Finding the biaxial strain in the (0001) plane that gives GaBP2 (P3m1) the wanted minimum direct gap

For GaBP2 (P3m1), we search for the biaxial strain in the (0001) plane that gives a minimum direct gap of 0.89 eV, within 0.02 eV. Each run uses PBEsol in VASP. The workflow accepts only 0, +1.2, +2.4 and +3.6 % as settings, so the answer has to come from this list.

We begin with 0 %, which gives 1.00 eV.
We begin at the edge of the range and get a value that is too high. This leaves one direction open, so we continue with +2.4 % and obtain 0.77 eV.
The linear estimate from the last two runs points to about +1.1 %, so we run the nearest setting, +1.2 %, and get 0.88 eV.
This meets the target of 0.89 eV within the tolerance, which ends the search after three runs.